This section traces a search for the pressure at which the change in volume per atom of Hf2TiO6 (P-3m1) equals -4.99 %, within 0.20 %, based on PBEsol calculations performed in VASP. Calculations are available only at the following settings: 5, 10, 15 and 20 GPa.

Starting at 10 GPa, the result is -3.41 %. The value lies above the target. Since one run alone cannot show the direction, we try 15 GPa next and obtain -4.91 %. This meets the target of -4.99 % within the tolerance, which concludes the search after two runs.